Among 12 crystals of space group R3m that contain phosphorus, the aim is one with a minimum direct gap of 1.62 eV, give or take 0.06 eV. The minimum direct gap is calculated with PBE+D3(BJ) in VASP for one candidate after another. Previous calculations supply the volume per atom for all of the candidates, collected here.

```
candidate	volume per atom (Å³)
CaMgPCl	22.504
AlInP2	22.748
SnPbAsP	32.352
GaInAsP	24.236
In2PI	33.777
SiPbAsP	27.264
In2PBr	32.167
AlInPCl	22.768
Al2AsP	21.464
CaMgPBr	23.730
Ga2PBr	26.015
LiInPI	24.131
```

Earlier results for crystals of space group R3m that contain phosphorus show that those with a larger volume per atom mostly have a smaller minimum direct gap, which helps guide the choice.

A calculation for CaMgPCl opens the search and yields 1.95 eV.

Above the target, then. Next in line is GaInAsP, chosen for its larger volume per atom of 24.236 Å³, and it gives 0.34 eV.

The last two points suggest, along a straight line, a volume per atom near 22.859 Å³. Among those left, AlInPCl is closest at 22.768 Å³, and its result is 1.37 eV.

A straight line through the last two results puts the target at a volume per atom of about 22.412 Å³. Of the candidates left, AlInP2 comes nearest (22.748 Å³), and it gives 1.63 eV.

This is the crystal the search was looking for, found after four runs.